At which biaxial strain in the (0001) plane does the mean nearest-neighbour distance of ZrSe2 (R-3m) reach 2.690 Å, within 0.001 Å? I answer this with rev-vdW-DF2 calculations in Quantum ESPRESSO. Calculations can be run at -1.5, -0.75, 0, +0.75 and +1.5 %, but not at values in between or beyond these.

The first run, at 0 %, gives 2.696 Å. The value so far is too high. Since stretching a crystal usually moves its atoms apart, I moved to -0.75 %, which gave 2.690 Å. This meets the target: -0.75 % gives 2.690 Å. I needed two runs.